**Pressure as a route to a target volume per atom in InB5N6 (P-62m)**

Calculations with rev-vdW-DF2 in VASP 6.6.1 serve to find the pressure that brings the volume per atom of InB5N6 (P-62m) to 9.5 Å³, to within 0.1 Å³. Calculations are available only at 0, 2, 4 and 6 GPa, so the answer must be chosen from these settings.

At 0 GPa, the starting point, the result is 10.3 Å³. The value so far is too high. Since pressure lowers the volume per atom, the next run uses 2 GPa, which gives 9.8 Å³. A straight line through the last two runs reaches the target near 3.2 GPa. The nearest available setting, 4 GPa, gives 9.5 Å³. The target of 9.5 Å³ is thereby reached within the tolerance, after three runs in total.